Which of 12 crystals of two elements reaches a maximum zone-centre phonon frequency without LO shift of 254.88 cm⁻¹, within 10.00 cm⁻¹? We answer this with PBEsol in VASP, calculating one candidate at a time. Below, we list the mean atomic mass that is already known for each candidate.

\begin{tabular}{lrr}
\hline
candidate & structure & mean atomic mass (u) \\
\hline
SnF2 & P4\_12\_12 & 52.2 \\
ZnFe & CsCl type & 60.6 \\
SmCd & CsCl type & 131.4 \\
TaNb & P2\_1/m & 136.9 \\
PbF2 & P4\_12\_12 & 81.7 \\
PdPt2 & P-3m1 & 165.5 \\
RbCl & rock salt & 60.5 \\
Ni3Pb & Cu3Au type & 95.8 \\
ScAs & zinc blende & 59.9 \\
AgF & CsCl type & 63.4 \\
Co3Rh & Cu3Au type & 69.9 \\
Li3Pt & Fm-3m & 54.0 \\
\hline
\end{tabular}

This trend holds for crystals of two elements in earlier results: as the mean atomic mass gets higher, the maximum zone-centre phonon frequency without LO shift mostly gets lower. It guides which candidate comes next.

We start with AgF, whose maximum zone-centre phonon frequency without LO shift comes out as 155.41 cm⁻¹. To raise the value, the next candidate is SnF2, with a lower mean atomic mass of 52.2 u. It gives 413.40 cm⁻¹. A linear estimate through the last two results gives a mean atomic mass of about 59.1 u for the target. ScAs, at 59.9 u, comes closest among those left and yields 248.44 cm⁻¹. The result falls within the tolerance of the target, so this crystal is the one sought, found after three runs.